# Strain along [100] under uniaxial stress and the transverse strain of Ni2PdPt (C2/m)

For Ni2PdPt (C2/m), the aim is a transverse strain of −0.28 % within 0.07 %, reached by varying the strain along [100] under uniaxial stress. The runs use EAM in LAMMPS 22 Jul 2025. Runs can be carried out at -2, -1, +1 and +2 %, and at no other setting.

The search begins at −2 %, where the result is 0.69 %. It is known that a crystal that is stretched in one direction usually shrinks across it. As the result so far is too high, the search moves to −1 %, where the value is 0.33 %. A straight line through the last two runs reaches the target at about +0.7 %. The nearest available setting is +1 %, which gives −0.33 %. This value lies within the tolerance of the target, so the search stops here.